Finding the strain along [001] under uniaxial stress that gives Mg3Cu5 (C222) a target transverse strain

We want to find the strain along [001] under uniaxial stress at which Mg3Cu5 (C222) has a transverse strain of 0.37 %, to within 0.06 %, using PBEsol in SIESTA. The settings open to us are -2, -1, +1 and +2 %, and no runs are possible in between.

At +2 %, the first calculation yields -0.72 %. Our current value is too low. Physics points the way here: a crystal that is stretched in one direction usually shrinks across it. Following that, we moved to -1 % and obtained 0.23 %. That moved in the right direction without reaching the target, so we continue to -2 % and get 0.40 %. That is close enough to the target of 0.37 %, and no further runs are needed. If we interpolate between the runs, the value would be exactly 0.37 % at roughly -1.82 %.

For reference, all of these runs are collected here in the order in which they were made.

| strain (%) | transverse strain (%) |
|---|---|
| 2 | -0.72 |
| -1 | 0.23 |
| -2 | 0.40 |